## Screening of crystals that contain sodium by band gap

A band gap of 3.0 eV, within 0.1 eV, is the target of this search among 14 crystals that contain sodium. For each candidate, the band gap is obtained from a separate r2SCAN calculation in GPAW.

Before the search, the mean atomic mass of each candidate is already available, as shown in the following table.

```json
[
  {"candidate": "NaLiGa2Te4", "structure": "I-4", "mean atomic mass (u)": 85.0},
  {"candidate": "NaAlH4", "structure": "I4_1/a", "mean atomic mass (u)": 9.0},
  {"candidate": "NaInSe2", "structure": "R-3m", "mean atomic mass (u)": 73.9},
  {"candidate": "NaLiY2Te4", "structure": "Cm", "mean atomic mass (u)": 89.8},
  {"candidate": "Na2Zn2O3", "structure": "P4_32_12", "mean atomic mass (u)": 32.1},
  {"candidate": "Na3SbO4", "structure": "P-43n", "mean atomic mass (u)": 31.8},
  {"candidate": "Na2Li2TeSe", "structure": "R3m", "mean atomic mass (u)": 44.4},
  {"candidate": "Cs2NaAgF6", "structure": "Fm-3m", "mean atomic mass (u)": 51.1},
  {"candidate": "Na3Hg", "structure": "Fm-3m", "mean atomic mass (u)": 67.4},
  {"candidate": "Na3PN2O6", "structure": "Imm2", "mean atomic mass (u)": 18.7},
  {"candidate": "NaBiS2", "structure": "R-3m", "mean atomic mass (u)": 74.0},
  {"candidate": "Na2AuSn", "structure": "F-43m", "mean atomic mass (u)": 90.4},
  {"candidate": "CsNaGe2Br6", "structure": "Pm", "mean atomic mass (u)": 78.1},
  {"candidate": "NaBiTe2", "structure": "I4_1/amd", "mean atomic mass (u)": 121.8}
]
```

The choice of candidates is guided by earlier results for crystals that contain sodium, in which a higher mean atomic mass mostly goes with a smaller band gap.

As the first candidate, Na2Li2TeSe is calculated, and its band gap comes out as 2.7 eV. A lower mean atomic mass is sought in the next candidate because the last result lies below the target. This leads to Na3SbO4, with 31.8 u, which gives 3.0 eV. This is within the tolerance around the target of 3.0 eV, so this crystal is the one sought. The search is ended after two runs.